At which strain along [1-100] under uniaxial stress does the mean nearest-neighbour distance of Zr2Hf3N5 (R-3m) come to 2.2405 Å, within 0.0002 Å? I tried to answer this with PBEsol calculations in VASP 6.6.1. The settings available to me were limited to -2, -1, 0, +1 and +2 %.

The first calculation, at 0 %, comes out at 2.2399 Å. So far the value was too low. It is well established that stretching a crystal usually moves its atoms apart, so the next setting to try was +2 %, and it gave 2.2414 Å. A straight line through the last two runs reaches the target at about +0.8 %. The nearest setting available is +1 %, and it gives 2.2405 Å. That result lies within the tolerance, so three runs were all it took.

I have gathered all of these runs in the table that follows, listed in the order I ran them.

```
strain (%)	mean nearest-neighbour distance (Å)
0	2.2399
2	2.2414
1	2.2405
```